Sought: the thickness of a film with (11-20) faces at which the mean nearest-neighbour distance of NiS (R3m) reaches 2.2050 Å, within 0.0002 Å. This is answered by calculations with SevenNet-l3i5 in SevenNet. Only the settings 4.7, 9.4, 14.1 and 18.8 Å can be used for runs.

The first run is made at 14.1 Å. Result: 2.2142 Å.

This lies above the target. For a second point, the run at 4.7 Å gives 2.2044 Å.

The target lies between the results at 4.7 Å and 14.1 Å. Next, 9.4 Å is run, between the two, giving 2.2050 Å.

The target of 2.2050 Å is met within the tolerance. The search is complete after three runs.